Which of 10 crystals that contain tantalum has a bulk modulus of 244.4 GPa, to within 7.0 GPa? We calculate the bulk modulus with PET-OMAD-S in UPET, one candidate at a time. For each candidate, the table lists the volume per atom from earlier calculations.

```
candidate   structure  volume per atom (Å³)
Hf3Ti2TaN6       C2/m                  10.6
Ta5VN6             Cm                  10.9
TaPdSi           Pnma                  14.7
ZrTaMo2Si8       C222                  14.2
TaCo2Rh        P4/mmm                  12.5
Ti2TaNbN4         R3m                   9.9
Ti3TaAl8           Cm                  15.6
Ta2Nb2VN5        C2/m                  10.1
TaSb2            C2/m                  22.1
Ta4AsP3            C2                  15.9
```

To choose the next candidate, we use a trend seen in earlier results for crystals that contain tantalum: where the volume per atom is larger, the bulk modulus is mostly lower.

The first candidate is TaPdSi, and its bulk modulus comes out as 203.2 GPa.

Too low, then, and so the next candidate should have a smaller volume per atom. We take TaCo2Rh (12.5 Å³) and find 243.9 GPa.

That is close enough to the target of 244.4 GPa, so this crystal is our answer.